The target here is an electron affinity of 5.596 eV for ZrSe2 (CdI2 type), accepted within 0.008 eV. Runs at different values of the number of layers are calculated with LDA in Quantum ESPRESSO until one meets it. The calculations start from structures that were relaxed earlier with PBE+D3(BJ). Only the settings 1, 2, 3 and 5 layers can be computed.

At 1 layer, the first calculation gives 5.434 eV.

With the first run at the edge of the available settings already too low, the search can only continue in one direction. It proceeds to 2 layers, where the result is 5.516 eV.

This is closer, but the target has not yet been reached. The next run continues in the same direction, at 3 layers, and gives 5.557 eV.

The last step helped without going far enough, so the search goes on to 5 layers. There the result is 5.596 eV.

With this result inside the tolerance, the workflow stops, having used four runs in total.